Finding the biaxial strain in the (001) plane that gives CdS (zinc blende) a wanted volume per atom

We want the volume per atom of CdS (zinc blende) to come to 24.88 Å³, within 0.02 Å³, by changing the biaxial strain in the (001) plane. Calculations with PET-OMAD-S in UPET 0.3.1 show when it does. Only the settings -1.2, 0, +1.2 and +2.4 % are available for runs.

At 0 %, the first result is 24.74 Å³. The value is too low. Since stretching a crystal usually gives it more volume, the next setting to try is +2.4 %, which gives 24.99 Å³.

Draw a straight line through the last two results: it hits the target near +1.3 %. The nearest setting we can use is +1.2 %, and it gives 24.87 Å³. The result is within the tolerance, so no more runs are needed. The search took three runs.